Aim: the biaxial strain in the (001) plane that brings the mean nearest-neighbour distance of HfCoNiSi2 (Cccm) to 2.33 Å, within 0.01 Å. Method: PBEsol in VASP. The protocol allows runs at -1.2, 0, +1.2 and +2.4 % and at no other settings.

Run 1 is at 0 %. It gives 2.35 Å. The last run left the value too high. Given that stretching a crystal usually moves its atoms apart, the next setting should be −1.2 %. With it I get 2.33 Å. The target of 2.33 Å is reached at −1.2 %, with 2.33 Å. This concludes the search after two runs.